Calculations with LDA in CP2K 2026.2 are used to find the share of Si replaced by Sn at which SiGe (zinc blende) has a Debye temperature of 274 K, to within 10 K. At settings other than 0, 25, 50, 75 and 100 %, no runs could be done.

The first run, at 50 %, gives 347 K.
Because the value is too high and one run gives no direction, a second calculation is done at 75 %. The result is 307 K.
A straight line through the last two runs reaches the target at about 96 %. The nearest available setting is 100 %, which gives 276 K.
The difference from the target is within the tolerance, and the search was complete after three runs.